### Screening of crystals of space group R3 for volume per atom

Calculations with PET-OMAD-S+D3(BJ) in UPET 0.3.1, made for one candidate at a time, are used to identify which of 15 crystals of space group R3 has a volume per atom of 16.972 Å³, within 0.300 Å³.

Listed below is the mean atomic mass of each candidate, known before the search.

```
candidate   mean atomic mass (u)
MgCdSn2O6                  47.01
AlGa5As4P2                 61.44
Li7SbO6                    19.02
Co4Si3Ge                   49.08
La3ScO6                    55.77
Li2BiAsO6                  39.38
Al4GaInN6                  31.38
NaLiNb2O6                  31.17
Al3GaO6                    24.67
Ru4Si3Ge                   70.15
Li2BiPO6                   34.98
Sc2TiGeO6                  30.64
LaSc2GaO6                  39.45
Li2BiSbO6                  44.06
Al2GaN3                    27.62
```

Among crystals of space group R3, a higher mean atomic mass has mostly gone with a larger volume per atom in earlier results. The choice of candidate follows this.

For the first candidate, Sc2TiGeO6, the volume per atom comes out as 11.439 Å³.

The value is below the target. Moving to a higher mean atomic mass, the search turns to La3ScO6 (55.77 u), which gives 16.914 Å³.

In total two runs were needed to find the crystal that was looked for.